Screening of crystals that contain ruthenium for a given quasiparticle mass enhancement

We looked for a quasiparticle mass enhancement of 1.020, within 0.030, among 11 crystals that contain ruthenium. One candidate at a time was calculated with PBEsol+DMFT in w2dynamics. Before these calculations, the structures were relaxed with r2SCAN, which is a different method. The calculations assume a paramagnet at 600 K. Earlier calculations provide the maximum instantaneous d-shell moment for every candidate. These values are given in the following table.

| candidate | structure | max. instantaneous moment of a d shell (μB) |
|---|---|---|
| Ru4W | I4/m | 1.57 |
| Cu8Ru | I4/mmm | 1.49 |
| BaRu2O6 | P-31m | 1.83 |
| NbRuO4 | Pmn2_1 | 1.38 |
| Al2Ru | antifluorite | 1.34 |
| ZrHfRuN3 | P3m1 | 1.29 |
| InRu2Pb3 | Fmmm | 1.48 |
| Al4Co2RhRu | I4/mmm | 1.34 |
| Sr2RuO4 | I4/mmm | 1.74 |
| Ta2Ru | I4/mmm | 1.52 |
| Pt3Ru | Cu3Au type | 1.66 |

Among crystals that contain ruthenium, a larger maximum instantaneous d-shell moment mostly goes with a larger quasiparticle mass enhancement, according to earlier results. We use this to guide the search. The first calculation, for InRu2Pb3, gave 1.179. With the result above the target, we turned to NbRuO4, whose maximum instantaneous d-shell moment of 1.38 μB is smaller. It yielded 1.521. With NbRuO4, the result moved away from the target. This shows that the maximum instantaneous d-shell moment is not the whole story. With the result above the target, we turned to ZrHfRuN3, whose maximum instantaneous d-shell moment of 1.29 μB is smaller. It yielded 1.022. It is therefore the crystal that was looked for. The search required three runs.